Among 9 crystals that contain oxygen, we are looking for one with a mean nearest-neighbour distance of 2.1016 Å, within 0.0200 Å. We compute the mean nearest-neighbour distance for one crystal after another, using MACE-MPA-0+D3(BJ) in MACE. For every candidate we already know the mean atomic mass, listed below.

| candidate | mean atomic mass (u) |
|---|---|
| Ba2SrZrTi2O9 (P-3m1) | 46 |
| MgAl2SnO6 (R32) | 29 |
| Si2GeSnO8 (C2) | 31 |
| SrZr2PbO6 (P4/mmm) | 57 |
| Sr2ZrTiO6 (Fm-3m) | 41 |
| CuSiO3 (Ibam) | 28 |
| HfGeO4 (P-42_1m) | 53 |
| Mg2Zn3O5 (I-4m2) | 32 |
| Y2MgZrO6 (P2_1/c) | 39 |

Earlier results give a useful rule for crystals that contain oxygen: where the mean atomic mass is higher, the mean nearest-neighbour distance is mostly larger as well. We let this guide the choice.

1. The first candidate is Mg2Zn3O5, which gives 1.9791 Å.
2. As the result falls short of the target, Y2MgZrO6, with a higher mean atomic mass of 39 u, is calculated next and gives 2.1086 Å.

This result is close enough to 2.1016 Å, which makes it the crystal we were after.